## The Debye temperature of crystals of space group R-3m and the search for a prescribed value

One of 12 crystals of space group R-3m with a Debye temperature of 112 K, within a tolerance of 20 K, is sought. The candidates are calculated in turn with SevenNet-l3i5+D3(BJ), using SevenNet 0.13.0.

The table below lists the volume per atom of the candidates, as obtained in earlier calculations.

```
candidate    volume per atom (Å³)
GeSn3Bi4O14                  13.4
YSc4N5                       11.8
Ge3SnBi4O14                  12.6
Cs3RbO2                      33.8
Sc4GaN5                      10.9
ZrSi5N8                       9.2
NaSbSe2                      24.9
Mg4ZnO5                       9.4
Si5PbN8                       9.4
NaN3                         14.5
Cs2CdS2O6                    18.0
NaAsSe2                      22.7
```

The choice is guided by a trend seen in earlier results for crystals of space group R-3m: among them, a larger volume per atom mostly goes with a lower Debye temperature.

For the first candidate, Si5PbN8, the calculation gives 830 K. The value is too high. The next candidate is therefore NaAsSe2, whose volume per atom is larger, at 22.7 Å³, and for which 259 K is obtained. If the last two results are joined by a straight line, the target corresponds to a volume per atom of about 26.1 Å³. Among the remaining crystals, NaSbSe2, at 24.9 Å³, lies nearest. It yields 227 K. A straight line through the last two results places the target at a volume per atom of about 32.8 Å³. Of the candidates left, Cs3RbO2 comes nearest, with 33.8 Å³, and it gives 106 K. This crystal is therefore the one that was sought, and the search ends.